It was to be determined at which biaxial strain in the (001) plane the density of La3BePS4 (P-43m) comes to 4.28 g/cm³ within 0.01 g/cm³. Calculations were performed with UPET at the PET-OMAD-S level. Only the settings -2, -1, 0, +1 and +2 % can be used for the runs.

Initially, 0 % was used, and 4.34 g/cm³ was obtained. So far the result is too high. It is known that stretching a crystal usually lowers its density. Accordingly, +2 % is chosen as the next setting, and 4.27 g/cm³ is obtained. This lies within the tolerance, and the search is ended.